Finding the biaxial strain in the (0001) plane at which W4Se3S5 (P3m1) reaches a wanted minimum direct gap

For W4Se3S5 (P3m1), we ask which biaxial strain in the (0001) plane gives a minimum direct gap of 1.98 eV, with a tolerance of 0.04 eV, and answer it with HSE06@PBE runs in GPAW 26.7.0. We used structures previously relaxed at the PBE+D3(BJ) level. Runs can be performed at -3, -2, -1 and 0 %, but not at any intermediate setting.

Starting at 0 %, we obtain 1.75 eV. The first run used an end setting of the range and gave a value that is too low, so only settings on one side remain. We therefore continue with -1 %, which gives 1.91 eV. The trend is right but the step was too short, so we run at -2 % and get 2.10 eV. We close the search with -1 % as the best setting, at 1.91 eV, though it is outside the tolerance. The target of 1.98 eV lies between the results for the neighbours -2 % and -1 %, and a straight line between them meets it at about -1.4 %.